At which pressure does the change in volume per atom of ZrAg (P4/nmm) reach -8.5 %? A deviation of 0.3 % is allowed. The runs use optB88-vdW in SIESTA. The settings at which a calculation may be performed are restricted to 3, 6, 9 and 12 GPa.

A first calculation at 3 GPa gives -2.5 %. The first value was too high. It came from a setting at the end of the range. Every other setting lies on the same side. We try 6 GPa and get -4.7 %. A linear estimate puts the target near 11.2 GPa. The nearest setting available is 12 GPa. There the result is -8.4 %. The target is -8.5 %, and this is within the tolerance. We stop here.